This section finds the pressure that gives AlGa2AsN4 (P-4m2) a volume per atom of 11.44 Å³, within 0.04 Å³. All runs used r2SCAN+D4 as implemented in the unnamed code. Only 0, 3, 6, 9 and 12 GPa are available as settings for the runs.

Starting at 0 GPa, we obtain 12.00 Å³. It is known that pressure lowers the volume per atom. The result so far was too high, so the next setting was 3 GPa. This gave 11.79 Å³. From a straight line through the last two results, the target lies at about 8.0 GPa. At 9 GPa, the closest setting, the value is 11.44 Å³. This meets the target within the tolerance. The search required three runs.